Among 10 crystals that contain magnesium, a crystal with an elastic constant C12 of 48.71 GPa is sought, within a tolerance of 4.00 GPa. Each candidate is calculated in turn, with SevenNet-l3i5 in SevenNet. The formation energy of each candidate is known from earlier calculations and is listed below.

```
candidate         formation energy (eV/atom)
MgAg4Ge (P-6m2)                       -0.008
MgScGaO4 (R3m)                        -2.684
Mg2HfGeO6 (R3)                        -2.621
MgCdPb2Sb4 (I-4)                      -0.034
Mg3AlGaO6 (R3m)                       -2.464
Mg5TeS4 (I4/m)                        -1.240
MgZnCdO3 (P3m1)                       -1.640
Mg6Te4SeS (P3)                        -1.012
Mg4N (Pm-3m)                          -0.125
MgZnO2 (R3m)                          -2.024
```

Earlier results for crystals that contain magnesium show that those with a higher formation energy mostly have a lower elastic constant C12. This trend guides the choice of candidates here.

1. The first calculation, for MgCdPb2Sb4, yielded 25.36 GPa.
2. As the value is too low, the search moved to a lower formation energy, choosing Mg6Te4SeS (-1.012 eV/atom). The calculation gave 28.67 GPa.
3. Too low. Following the rule of thumb, MgZnCdO3 was chosen next for its lower formation energy of -1.640 eV/atom, and it gave 111.05 GPa.
4. Drawing a straight line through the previous two results pointed to a formation energy of about -1.165 eV/atom. Among those left, Mg5TeS4 (-1.240 eV/atom) was closest. Its result was 41.76 GPa.

After four runs, no crystal meeting the condition has been found. The results and the search rule together place the formation energy of the wanted crystal between -1.640 eV/atom and -1.240 eV/atom, a range that no remaining candidate occupies. Nearest to the target of 48.71 GPa was Mg5TeS4, with 41.76 GPa.